At what biaxial strain in the (001) plane does the density of states near the Fermi level of Ti2WMoSi4 (Pm) come to 0.39 states/eV per atom, within 0.01 states/eV per atom? This is answered by calculations with SCAN, carried out in VASP 6.6.1. The crystal structures had been relaxed with PBE before these calculations were made. The data set contains runs for 0, +1, +2 and +3 %, and for no other settings.

The search starts at 0 %, where the result is 0.46 states/eV per atom. The first run used a setting at one end of the available range, and its value came out too high. Only settings on one side of it remain, so the next run uses +1 %. It gives 0.42 states/eV per atom. Drawing a straight line through the last two results puts the target near +1.7 %. The closest setting that can be used is +2 %, and it gives 0.39 states/eV per atom. Since this falls within the tolerance, the search is complete.